## Tuning the density of states near the Fermi level of Mo2As2O (R-3m) by strain along [0001] under uniaxial stress

At which strain along [0001] under uniaxial stress does the density of states near the Fermi level of Mo2As2O (R-3m) come to 0.812 states/eV per atom, within 0.005 states/eV per atom? Calculations with PBE in GPAW are used to answer this. Geometries come from a prior relaxation with r2SCAN. The available settings are limited to -1.5, 0, +1.5 and +3 %.

The initial run is at 0 %. It gives 0.731 states/eV per atom. Too low so far. To find out which way to go, a second run is made at +3 %, with the result 0.809 states/eV per atom. The result lies close enough to the target of 0.812 states/eV per atom, so no further run is needed.